**Selecting from films that contain cadmium by ionisation energy**

The target is an ionisation energy of 6.24 eV, within 0.04 eV, among 14 films that contain cadmium. Each candidate is calculated separately with HSE06 in VASP. The crystal structures come from an earlier relaxation with PBEsol.

Earlier calculations give the band gap of each candidate:

\begin{tabular}{lrrr}
\hline
candidate & crystal structure & film & band gap (eV) \\
\hline
Mg4CdS5(100) & I-4m2 & 8.1 Å & 3.7 \\
MgCdTe2(11-20) & R3m & 4.6 Å & 3.2 \\
MgCdSe2(11-20) & R3m & 4.3 Å & 3.4 \\
Cd2HgSeS2(11-20) & P3m1 & 6.3 Å & 2.3 \\
CdCu2GeSe4(100) & I-42m & 14.3 Å & 1.4 \\
Cd2PCl(11-20) & P3m1 & 4.3 Å & 2.8 \\
Cd2SeS(11-20) & P3m1 & 4.2 Å & 3.2 \\
CdHgTeSe(11-20) & – & 9 Å, Se at the surface & 1.4 \\
CdSe(10-10) & wurtzite & 14.9 Å & 2.0 \\
CdHg2Te3(010) & – & 14 Å, Te at the surface & 1.3 \\
CdHgSeS(11-20) & R3m & 4.2 Å & 2.5 \\
Cd2AsBr(11-20) & P3m1 & 6.7 Å & 1.8 \\
CdS(110) & zinc blende & 10.3 Å & 2.6 \\
MgCdSeS(11-20) & R3m & 6.2 Å & 3.2 \\
\hline
\end{tabular}

Among films that contain cadmium, a larger band gap mostly goes with a higher ionisation energy, according to earlier results. The search uses this.

First comes Mg4CdS5(100), which gives 6.82 eV. The value is too high, so CdS(110) is tried next for its smaller band gap of 2.6 eV. It gives 6.58 eV. This is above the target. A candidate with a smaller band gap should help, and CdSe(10-10) has one, at 2.0 eV. Its result is 6.22 eV. The search therefore ends here with the crystal sought.